Searching among crystals of space group Pm for a set value of transverse speed of sound

The question is which of 14 crystals of space group Pm has a transverse speed of sound of 4.408 km/s, within 0.090 km/s. The transverse speed of sound is calculated one candidate at a time with PET-MAD-S 1.6 in UPET 0.3.1. The table below gives the volume per atom of each candidate, taken from earlier calculations.

| candidate | volume per atom (Å³) |
|---|---|
| GaIn3N4 | 14.42 |
| NbMo3C2N2 | 10.63 |
| Al2In2Sb2AsP | 28.00 |
| Al2In8Sb3AsP6 | 27.42 |
| In5AgAu4 | 22.07 |
| Si4Ge2SnC | 19.48 |
| NbSiC2 | 12.26 |
| Si5C7 | 9.33 |
| Ti3NbSi2Ge2 | 15.72 |
| ZrTi3Si4 | 15.58 |
| Zr3TiN2 | 15.13 |
| Zn4TeSeS2 | 22.49 |
| Zr3Hf5Si8 | 17.21 |
| Zr4GeP7 | 17.10 |

Earlier results indicate a rule for crystals of space group Pm. Those with a larger volume per atom mostly show a lower transverse speed of sound. The search relies on this rule.

First, Si4Ge2SnC is calculated. The result is 3.518 km/s. The value is below the target. The next candidate needs a smaller volume per atom. Ti3NbSi2Ge2 has 15.72 Å³ and gives 3.534 km/s. The target is higher than this result. A candidate with a smaller volume per atom is therefore chosen. NbSiC2, at 12.26 Å³, gives 4.388 km/s. This crystal fulfils the target of 4.408 km/s. The search is complete.